From 12 crystals of three elements, a crystal is to be identified whose effective hole mass is 0.280 mₑ, within 0.070 mₑ. The effective hole mass is obtained one candidate at a time from PBE calculations in Quantum ESPRESSO 7.5.

The minimum direct gap of each candidate is known from earlier calculations and is listed below.

| candidate | minimum direct gap (eV) |
|---|---|
| Al3BiO6 (R3) | 2.799 |
| MgCd4Se5 (R3m) | 0.710 |
| Li3SbO4 (Pmn2_1) | 2.790 |
| Si3Pb2C5 (C2) | 2.019 |
| Tl3SbTe3 (R3m) | 0.642 |
| Sc3InN4 (P2_1/m) | 0.957 |
| Ga5As2P3 (R3m) | 0.790 |
| MgZnSe2 (R3m) | 1.553 |
| AlGaO3 (R3c) | 3.738 |
| LaPO4 (Cmcm) | 4.037 |
| TiPtGe (half-Heusler) | 1.728 |
| KNaCl2 (P-3m1) | 4.909 |

Earlier results for crystals of three elements show that those with a larger minimum direct gap mostly have a larger effective hole mass. This guides the choice of candidates. The search begins with Li3SbO4. Its effective hole mass is calculated to be 1.233 mₑ. Since the value is too high, a candidate with a smaller minimum direct gap is chosen, namely MgCd4Se5 (0.710 eV). The calculation gives 0.223 mₑ. This crystal is therefore the one sought, and the search ends.